At what pressure does the lattice parameter a of NaMo6Se8 (R-3) reach 9.4772 Å, within 0.0200 Å? We answer this with calculations using PBEsol in SIESTA. Only the following settings are available for runs: 0, 2, 4 and 8 GPa.

The run at 4 GPa comes first and gives 9.2502 Å. Here pressure usually shortens the lattice parameters. With the value so far too low, that places the next run at 2 GPa, and the result there is 9.3570 Å. A straight line through the last two runs reaches the target at about −0.3 GPa. The nearest available setting is 0 GPa, which gives 9.4893 Å. The value falls within the tolerance, so no further runs are needed. In all, the search took three runs.